To find the thickness of a hydrogen-capped film with (111) faces giving Si (diamond) an ionisation energy of 4.910 eV (tolerance 0.009 eV), a series of r2SCAN calculations was carried out in GPAW. Before these calculations, the structures had been relaxed using PBEsol. The settings open to calculation are limited to 6.3, 9.4, 12.6 and 15.7 Å.

The initial calculation, at 9.4 Å, returns 4.965 eV.

This is too high, and a single run does not show which way to move, so a second run is made at 6.3 Å. It gives 5.062 eV.

The change was in the wrong direction. At 15.7 Å, on the opposite side, the result is 4.880 eV.

With the target between the values found at 9.4 Å and 15.7 Å, the next run is made at 12.6 Å, giving 4.912 eV.

The result is within the tolerance, and no further runs are needed.